The task is to find the pressure at which NaInCl4 (R-3m) has a density of 3.344 g/cm³, within 0.020 g/cm³, using PBE+D3(BJ) calculations in CP2K 2026.2. Not every setting is open to calculation. Runs can be carried out at 0, 1.5, 3 and 4.5 GPa only.

Starting at 4.5 GPa, the calculation gives 3.580 g/cm³. The result so far is too high, and physics points the way: pressure raises the density. Moving accordingly to 1.5 GPa gives 3.356 g/cm³. That meets the target within the tolerance, so no further runs are needed.